**Locating a target density for Zn3CdS4 (P3m1) by scanning the biaxial strain in the (0001) plane**

This work finds, by PET-OMAD-S calculations with UPET, the biaxial strain in the (0001) plane for which the density of Zn3CdS4 (P3m1) equals 4.48 g/cm³ to within 0.01 g/cm³. Within this study, simulations are restricted to -1, 0, +1 and +2 %.

Starting from 0 %, the result is 4.42 g/cm³. The value so far is too low. Since stretching a crystal usually lowers its density, the next run uses −1 % and gives 4.48 g/cm³. This lies within the tolerance of the target, so the search ends after two runs.